We have 11 crystals of three elements. We want one with a minimum direct gap of 2.43 eV, give or take 0.10 eV. Each candidate is calculated in turn, using G0W0@PBEsol in VASP. The crystal structures were relaxed beforehand, with PBE+D3(BJ).

The table below lists the mean atomic mass of each candidate. These values are already known.

\begin{tabular}{lrr}
\hline
candidate & structure & mean atomic mass (u) \\
\hline
NbS2Cl2 & C2/m & 45.6 \\
MgHfO3 & P4mm & 50.2 \\
MgZrO3 & P4mm & 32.7 \\
LiInO2 & P4/nmm & 38.4 \\
LiAsO3 & R3m & 26.0 \\
MgGeO3 & P4mm & 29.0 \\
BiTeCl & P6\_3mc & 124.0 \\
AlB3N4 & P-6m2 & 14.4 \\
Mo2TeS3 & P3m1 & 69.3 \\
Zn2AsI & R3m & 83.1 \\
SnSeS & P3m1 & 76.6 \\
\hline
\end{tabular}

Among crystals of three elements, a higher mean atomic mass mostly goes with a smaller minimum direct gap. This guides our choice. Candidate one is MgZrO3, with a result of 4.19 eV. Too high, so the next pick has a higher mean atomic mass. That is SnSeS, at 76.6 u, and it comes out at 1.78 eV. Draw a straight line through the last two results. It puts the target at a mean atomic mass of about 64.8 u. Of the candidates left, Mo2TeS3 comes nearest, at 69.3 u. It gives 1.38 eV. This is a setback. Mo2TeS3 took us away from the target, against the rule of thumb. The mean atomic mass alone does not decide the result. We go on. To bring the value up, the next candidate has a lower mean atomic mass: NbS2Cl2 (45.6 u). The result is 2.46 eV. This crystal is the one we were looking for.